The aim is to find, among 11 crystals that contain boron, a crystal whose Debye temperature is 402.03 K to within 20.00 K. Candidates are calculated one after another using PET-OMAD-S in UPET.

For each candidate, the volume per atom has already been calculated. These values are as follows.

<table>
<tr><th>candidate</th><th>structure</th><th>volume per atom (Å³)</th></tr>
<tr><td>GaBSbP</td><td>P3m1</td><td>18.89</td></tr>
<tr><td>Al3GaB2N6</td><td>Cm</td><td>9.78</td></tr>
<tr><td>Hf2BC</td><td>R-3m</td><td>12.99</td></tr>
<tr><td>ScAlGaBP4</td><td>P1</td><td>18.74</td></tr>
<tr><td>ZrAl2B6</td><td>R-3m</td><td>9.20</td></tr>
<tr><td>Ge2B13</td><td>R-3m</td><td>9.33</td></tr>
<tr><td>Mg4AlInB12</td><td>Immm</td><td>9.56</td></tr>
<tr><td>Ga3BN4</td><td>P-43m</td><td>9.77</td></tr>
<tr><td>Al2BP3</td><td>Imm2</td><td>17.14</td></tr>
<tr><td>AlBO3</td><td>R-3c</td><td>7.94</td></tr>
<tr><td>LuBS3</td><td>R-3c</td><td>20.57</td></tr>
</table>

Previous calculations on crystals that contain boron show that a lower Debye temperature is mostly found together with a larger volume per atom. The next candidate is chosen with this in mind.

1. The first result, for Al2BP3, is 606.42 K.
2. Since the value exceeds the target, the next candidate has a larger volume per atom. This is LuBS3 (20.57 Å³), which yields 271.94 K.
3. From the last two results, a straight line indicates a volume per atom of roughly 19.24 Å³. GaBSbP, whose volume per atom of 18.89 Å³ is nearest among those left, gives 412.42 K.

This candidate satisfies the target within the tolerance, which completes the search after three runs.